A crystal with a set minimum direct gap among crystals of four elements

Among 11 crystals of four elements, one with a minimum direct gap of 1.73 eV, within 0.07 eV, is sought. Each candidate gets a separate r2SCAN+D3(BJ) calculation in the unnamed code. From earlier calculations, the candidates have the following mean nearest-neighbour distances:

```
candidate     structure  mean nearest-neighbour distance (Å)
CuCSN            P6_3mc                               1.4661
InPSe2S2             C2                               2.1791
H15C14SO            P-1                               1.1668
Na2La2Sn3O10     I4/mmm                               2.0803
Ga2SiGeO7            Cm                               1.7091
GaInAsP              Cm                               2.4487
Zn4CdSe4S          Imm2                               2.4316
Y2Bi2Te3S3           Pm                               2.8001
Sn2AsPCl2            Pm                               2.4212
LaBiS2O          P4/nmm                               2.5157
In4TeSeS2            Cm                               2.5821
```

Among crystals of four elements, earlier results link a larger mean nearest-neighbour distance to a smaller minimum direct gap in most cases. The search uses this. First calculated is Sn2AsPCl2: 1.83 eV. This is too high, so the next candidate has a larger mean nearest-neighbour distance: LaBiS2O, at 2.5157 Å. It gives 1.12 eV. Too low, so the search moves to a smaller mean nearest-neighbour distance and takes Zn4CdSe4S (2.4316 Å), which yields 1.71 eV. The search ends here. This crystal meets the target of 1.73 eV.